The question is which pressure brings the density of AlAs (zinc blende) to 3.719 g/cm³, within 0.005 g/cm³. Calculations with PBEsol in Quantum ESPRESSO 7.5 answer it. The set of possible settings is limited to 0, 0.5, 1, 1.5 and 2 GPa.

The first run, at 0 GPa, gives 3.695 g/cm³.
The value so far is too low. It is known that pressure raises the density. This points to 1 GPa. The run there gave 3.745 g/cm³.
The linear estimate from the last two runs is about 0.48 GPa. The closest setting on offer is 0.5 GPa. The result is 3.720 g/cm³.
The result lies within the tolerance. No further runs are needed.